I had 15 crystals that contain indium and wanted one with a volume per atom of 11.9 Å³, give or take 0.8 Å³. Using r2SCAN+rVV10 in the unnamed plane-wave code, I calculated the volume per atom for one candidate after another. The mean atomic mass is already known for all candidates, as listed here:

| candidate | mean atomic mass (u) |
|---|---|
| In8Te2Se3S3 (P3m1) | 94.2 |
| GaInTe2 (I222) | 109.9 |
| LaInPb (I4_1md) | 153.6 |
| Al3In3Bi3AsP2 (Cm) | 99.1 |
| In2Ge2O7 (C2/m) | 44.3 |
| In6SbAs2P3 (P31m) | 87.8 |
| In2B3As2N3 (R3m) | 45.4 |
| ScZn2Al2InO8 (C2/m) | 33.7 |
| ScInTe3 (Cmc2_1) | 108.5 |
| Sc4InN5 (C2/m) | 36.5 |
| ScAl2InO6 (P2_1/c) | 31.0 |
| In2Bi2Te3S3 (Pm) | 112.7 |
| AlGa4In3Sb8 (Pm) | 101.5 |
| AlGa2In2P5 (I-4m2) | 55.1 |
| In2Ni (P4/mmm) | 96.1 |

In earlier results for crystals that contain indium, a higher mean atomic mass is mostly paired with a larger volume per atom. I used that pattern to decide which candidate to try.

First up is LaInPb, with a volume per atom of 31.3 Å³. The result is above the target, so I picked AlGa2In2P5, whose mean atomic mass is lower at 55.1 u. It gives 22.2 Å³. That is too high, so next comes a crystal with a lower mean atomic mass: ScAl2InO6, with 31.0 u. It gives 10.8 Å³. By a straight line through the last two points, the target should lie at a mean atomic mass near 33.3 u. I chose ScZn2Al2InO8 (33.7 u) and got 10.8 Å³. The value is too low, so the next candidate has a higher mean atomic mass: Sc4InN5, at 36.5 u, giving 11.6 Å³. This is the crystal I was looking for, and the search ends after five runs.